We look for the share of N replaced by C that brings the lattice parameter a of ZrHf4N5 (Immm) to 3.199 Å, allowing a deviation of 0.005 Å. Each run uses r2SCAN in VASP 6.6.1. Calculations can only be carried out at the following settings: 0, 20, 80 and 100 %.

The search begins with a run at 80 %, which gives 3.274 Å. The first result exceeds the target. A second point is needed to see the direction, so we calculate at 0 % and get 3.199 Å. The search is therefore complete after two runs, with the result within the tolerance.